### Which of the crystals of space group Pmmm that contain nitrogen has the wanted transverse speed of sound

We look for a transverse speed of sound of 4.017 km/s, within 0.060 km/s, among 15 crystals of space group Pmmm that contain nitrogen. Each candidate gets its own PBEsol calculation in VASP. For guidance, here is the known mean atomic mass of each candidate:

| candidate | mean atomic mass (u) |
|---|---|
| YScInN3 | 48.5 |
| Li5MoAsPN | 27.8 |
| Zr2CN | 52.1 |
| Sc3InN4 | 38.2 |
| Y3ScIn2N6 | 52.1 |
| YSc2InN4 | 43.7 |
| YScIn2N4 | 52.4 |
| YSc3In2N6 | 44.8 |
| Sc3GaN4 | 32.6 |
| YSc2AlN4 | 32.7 |
| Sc3AlN4 | 27.2 |
| Y2InN3 | 55.8 |
| Sc2AlGaN4 | 30.3 |
| ZrHfTi2N4 | 52.7 |
| YSc2GaN4 | 38.1 |

Earlier results for crystals of space group Pmmm that contain nitrogen show that a higher mean atomic mass mostly goes with a lower transverse speed of sound. This guides the choice among these candidates.

1. First comes Sc3InN4. The calculated transverse speed of sound is 4.993 km/s.
2. Too high. Next comes ZrHfTi2N4, whose mean atomic mass is higher at 52.7 u. Its result is 4.656 km/s.
3. The result is above the target, so we pick a crystal with a higher mean atomic mass. This is Y2InN3, with 55.8 u. It yields 4.028 km/s.

Its result lies within the tolerance of the target value, 4.017 km/s. This crystal is the one sought.